## Searching crystals of space group Pm that contain oxygen for a target band gap

We want a crystal among 12 crystals of space group Pm that contain oxygen whose band gap is 1.97 eV to within 0.09 eV. Each candidate is calculated separately with PBE+D3(BJ) in GPAW 26.7.0. The table lists the known mean atomic mass of every candidate.

```
candidate     mean atomic mass (u)
CdSn5O6                       66.8
SnPb3O4                      100.5
MgSnO2                        43.8
CrMoSO5                       32.5
Sb2AsPO8                      39.8
MgCdSn2O4                     54.8
CuSnO2                        53.6
CrMoO6                        30.5
AlGaAg2Se2O2                  62.8
Nb2SbAsO8                     42.5
CrTeO6                        34.4
CrWO6                         41.5
```

The choice follows a trend from earlier results for crystals of space group Pm that contain oxygen: where the mean atomic mass is higher, the band gap is mostly smaller. The first candidate is MgCdSn2O4, with a band gap of 0.55 eV. The value is too low. Moving to a lower mean atomic mass, we take CrMoO6, whose mean atomic mass is 30.5 u, and obtain 1.99 eV. That matches the target of 1.97 eV, and the search among the crystals stops here.